Minimum direct gap across a set of crystals that contain thallium

Using rSCAN in GPAW 26.7.0, the minimum direct gap of 10 crystals that contain thallium is calculated one candidate at a time until one lies within 0.20 eV of 4.73 eV. Structural relaxation was done separately, with PBEsol, before these calculations. The known mean atomic mass of the candidates is as follows.

<table>
<tr><th>candidate</th><th>structure</th><th>mean atomic mass (u)</th></tr>
<tr><td>AlTlF4</td><td>I4/mcm</td><td>51</td></tr>
<tr><td>GaInTl2F6</td><td>Fm-3m</td><td>71</td></tr>
<tr><td>TlSnF3</td><td>cubic perovskite</td><td>76</td></tr>
<tr><td>Tl3AsS3</td><td>R3m</td><td>112</td></tr>
<tr><td>AlTlF4</td><td>P4/mmm</td><td>51</td></tr>
<tr><td>LiTlSe2</td><td>I-42d</td><td>92</td></tr>
<tr><td>InTlSe2</td><td>I4/mcm</td><td>119</td></tr>
<tr><td>InTl2BiF6</td><td>Fm-3m</td><td>85</td></tr>
<tr><td>AlGaTlP3</td><td>Imm2</td><td>66</td></tr>
<tr><td>TlCuO</td><td>Cmcm</td><td>95</td></tr>
</table>

Since earlier results for crystals that contain thallium mostly pair a higher mean atomic mass with a smaller minimum direct gap, the candidates are chosen accordingly. The first candidate is TlCuO, with a minimum direct gap of 0.50 eV. The value is too low, so we turn to AlTlF4 (I4/mcm), whose mean atomic mass is lower at 51 u. Its result is 4.60 eV. With a result inside the tolerance, this is the crystal sought, found after two runs.